## Ru2BiAsO6 (R3): finding the pressure that gives a chosen density

We seek the pressure at which the density of Ru2BiAsO6 (R3) comes to 9.064 g/cm³, within 0.030 g/cm³. Each run is a calculation with PBEsol in GPAW 26.7.0. The settings open to calculation are 0, 3, 6 and 12 GPa.

Starting at 6 GPa, we obtain 8.745 g/cm³. At this stage the value is too low. Because pressure raises the density, the search moves to 12 GPa. The result is 9.068 g/cm³. This meets the target of 9.064 g/cm³ within the tolerance. The search stops after two runs. Interpolation puts the setting for exactly 9.064 g/cm³ at about 11.93 GPa.